## Screening crystals that contain oxygen for a desired band gap

The question considered here is which of 11 crystals that contain oxygen reaches a band gap of 4.6 eV to within 0.2 eV. Calculations in GPAW 26.7.0 with LDA address it, candidate by candidate. Prior to these calculations, the crystal structures were relaxed with PBE. Values of the mean atomic mass, available beforehand for every candidate, are collected in the table below.

```
candidate,structure,mean atomic mass (u)
MnCd3O4,Pm-3m,57.0
ZnSnO3,C2/m,46.4
HfTiO4,Pmmn,48.4
SrTi2PbO6,Pmm2,48.7
CaYGaO4,I4mm,37.5
Sc2GaInO6,R3,37.0
SnSiO4,P2_1,35.1
Hf3NbO8,I-42m,63.0
CsAlO2,Fd-3m,48.0
Zr2SiGeO8,R3m,34.3
HfTaO4,R-3m,70.6
```

As earlier results for crystals that contain oxygen show, those with a higher mean atomic mass mostly have a smaller band gap, and this relationship informs the order in which candidates are examined.

As the first candidate, ZnSnO3 is calculated, yielding a band gap of 0.5 eV. This value is too low, so a crystal with a lower mean atomic mass is considered next: Zr2SiGeO8, whose mean atomic mass is 34.3 u. It gives 4.5 eV. With this result, the crystal sought has been found, the target of 4.6 eV having been met after two runs.